## Finding a crystal with the wanted formation energy among crystals of space group R3

This page follows a search among 15 crystals of space group R3 for a formation energy of -1.526 eV/atom, within 0.100 eV/atom. Each candidate gets its own PBEsol calculation in VASP 6.6.1.

The table below lists the mean nearest-neighbour distance of each candidate from earlier calculations.

```
candidate    mean nearest-neighbour distance (Å)
Li2MoGeS6                                   2.31
Al9CoNi5                                    2.41
MnBe3CdAu3                                  2.44
Ag6SbPSe6                                   2.50
In2CdGeO6                                   1.99
WSn3Pb3O12                                  2.07
Sc2AlGaS6                                   2.41
Ru4SiGe3                                    2.42
Ir8Si7Ge                                    2.47
MgZnSn2O6                                   2.04
Zn3TeO6                                     1.97
LuAl4In3O12                                 1.94
CsHgAs3O6                                   1.91
InFe3O6                                     1.94
Mg2ZrTiO6                                   1.99
```

Among crystals of space group R3, a larger mean nearest-neighbour distance mostly goes with a higher formation energy, according to earlier results. This guides which candidate we try.

For Ir8Si7Ge, the first candidate, we get -0.594 eV/atom. Too high, so we pick Li2MoGeS6, with a smaller mean nearest-neighbour distance of 2.31 Å, and get -0.601 eV/atom. The result is too high. Next comes WSn3Pb3O12, whose mean nearest-neighbour distance is smaller at 2.07 Å, and it yields -1.609 eV/atom. That makes this crystal the one we want, and we stop here.